## Reaching a target transverse strain in NbWSi4 (C2/m) by varying the strain along [010] under uniaxial stress

Which strain along [010] under uniaxial stress gives NbWSi4 (C2/m) a transverse strain of 0.44 %, within 0.04 %? We find out by calculation with PBE in VASP. Only the settings -1.5, -0.75, +0.75 and +1.5 % are open to us.

The starting point is −0.75 %. There the value is 0.21 %. So far the value is too low. We know that a crystal that is stretched in one direction usually shrinks across it. The search therefore moves to −1.5 %. The result is 0.43 %. This meets the target within the tolerance. The search took two runs.